### Selection among crystals of three elements by longitudinal speed of sound

Problem: which of 9 crystals of three elements has a longitudinal speed of sound of 7.3 km/s within 0.2 km/s? The longitudinal speed of sound is calculated one candidate at a time with PBEsol in VASP. The table lists the volume per atom of each candidate as obtained in earlier calculations.

| candidate | structure | volume per atom (Å³) |
|---|---|---|
| In2Ni3Ag | P6/mmm | 16.4 |
| GaHO2 | Pmn2_1 | 7.8 |
| YScN2 | I4_1/amd | 12.8 |
| CaRh2Si2 | I4/mmm | 16.3 |
| CaCuP | P-62m | 16.8 |
| Si5Ge2C | P-42m | 17.7 |
| Li2MgPb | P6_3/mmc | 22.1 |
| ScInO3 | cubic perovskite | 12.9 |
| AgAuS | Cmcm | 19.9 |

Earlier results for crystals of three elements show that those with a larger volume per atom mostly have a lower longitudinal speed of sound. This guides the choice of the next candidate.

Starting with AgAuS, the calculated longitudinal speed of sound is 2.5 km/s.

Since the value lies below the target, GaHO2 is chosen for its smaller volume per atom of 7.8 Å³. It yields 7.4 km/s.

GaHO2 meets the target with 7.4 km/s.